# Finding the biaxial strain in the (001) plane that gives Sc3AlGaN5 (I4mm) a chosen volume per atom

This section describes how I searched for the biaxial strain in the (001) plane at which the volume per atom of Sc3AlGaN5 (I4mm) equals 10.217 Å³ within 0.020 Å³, with calculations at the PBEsol level in VASP. Only -1.5, -0.75, 0, +0.75 and +1.5 % can be used as settings.

I started at +1.5 %, which gives 10.618 Å³. The value so far is too high. Since stretching a crystal usually gives it more volume, I moved to +0.75 %, which gave 10.515 Å³.

Drawing a straight line through the two most recent results puts the target at roughly -1.42 %. The nearest setting I can use is -1.5 %. It gives 10.211 Å³. This falls within the tolerance, which ends the search after three runs.

The table below lists all runs described above, in the order in which I carried them out.

| strain (%) | volume per atom (Å³) |
|---|---|
| 1.5 | 10.618 |
| 0.75 | 10.515 |
| -1.5 | 10.211 |